Band gap as a criterion for choosing among films with (110) faces that contain oxygen

Among 13 films with (110) faces that contain oxygen, one is sought whose band gap equals 2.992 eV to within 0.100 eV. Candidates are calculated in turn with PBE, using VASP. The table below gives, for each candidate, the mean nearest-neighbour distance obtained in earlier calculations.

```
candidate,crystal structure,film,mean nearest-neighbour distance (Å)
MoSO(110),half-Heusler,7.8 Å,2.07
Mn2FeO3(110),–,"9 Å, Fe at the surface",2.09
GeSnO4(110),I4_1md,7.0 Å,1.91
GdO(110),zinc blende,5.7 Å,2.21
CaO(110),rock salt,8.6 Å,2.32
MnO(110),rock salt,6.3 Å,2.08
Li2O(110),antifluorite,4.9 Å,1.95
Cd2Sn3O8(110),C2/m,10.9 Å,2.08
MnNiO2(110),P4/mmm,4.4 Å,2.11
Y2Si2SeO6(110),–,"11 Å, Se at the surface",1.79
ZrTiO4(110),Pmc2_1,3.6 Å,1.89
Mn2CdO3(110),–,"9 Å, Cd at the surface",2.10
TiO2(110),–,"10 Å, O at the surface",1.90
```

For films with (110) faces that contain oxygen, previous results indicate that the band gap is mostly smaller where the mean nearest-neighbour distance is larger. The choice of the next candidate is based on this trend.

The search begins with Mn2CdO3(110). Its band gap is calculated to be 0.000 eV. A smaller mean nearest-neighbour distance is called for, as the last value was too low. For Y2Si2SeO6(110), with a mean nearest-neighbour distance of 1.79 Å, the calculation gives 3.919 eV. According to a linear estimate, a mean nearest-neighbour distance of approximately 1.86 Å should meet the target. The nearest of the remaining crystals is ZrTiO4(110), whose mean nearest-neighbour distance is 1.89 Å, and the calculation gives 3.651 eV. Since the value is too high, Li2O(110) is calculated next, its mean nearest-neighbour distance (1.95 Å) being larger. The result is 2.979 eV. This crystal therefore meets the requirement, and the search ends.